Determination of the strain along [110] under uniaxial stress that yields a target volume per atom in Cs2PtCl6 (Fm-3m)

This section determines the strain along [110] under uniaxial stress at which the volume per atom of Cs2PtCl6 (Fm-3m) equals 28.17 Å³ to within 0.02 Å³, using vdW-DF3-opt1 calculations in Quantum ESPRESSO 7.5. The set of settings at which runs are possible is limited to -0.8, 0, +0.8 and +1.6 %.

Starting at 0 %, the calculation returns 28.06 Å³.

The current value is too low. It is known that stretching a crystal usually gives it more volume. The search therefore moves to +0.8 %, which yields 28.16 Å³. Since this is within the tolerance, the search terminates here, having required two runs.